# Tuning the mean nearest-neighbour distance of Fe6CoPt (P4/mmm) by biaxial strain in the (001) plane

Here we look for the biaxial strain in the (001) plane at which the mean nearest-neighbour distance of Fe6CoPt (P4/mmm) equals 2.4585 Å, within 0.0007 Å, based on PBEsol calculations in VASP. Runs are available only at the following settings: -0.5, 0, +0.5 and +1 %.

The first calculation is done at 0 % and comes out at 2.4605 Å. So far the result is too high. It is known that stretching a crystal usually moves its atoms apart, which points the search toward −0.5 %. That run gives 2.4572 Å. No setting meets the tolerance. The target of 2.4585 Å lies between the results for −0.5 % and 0 %, but neither is close enough. The closest is −0.5 %, with 2.4572 Å. A straight line between the two results reaches 2.4585 Å at about −0.30 %.